For Ta2W2MoN5 (C2), the pressure is to be found at which the volume per atom comes to 10.46 Å³, with a tolerance of 0.01 Å³. The runs are done with PET-OMat-S in UPET. Runs may be carried out at 0, 2, 4, 6 and 8 GPa, and at no other settings.

At 6 GPa, a value of 10.40 Å³ is found in the first run. It is known that pressure lowers the volume per atom. With the current value too low, the search was therefore moved to 4 GPa, which gave 10.46 Å³. This result is accepted, as it falls within the tolerance of the target. The search required two runs.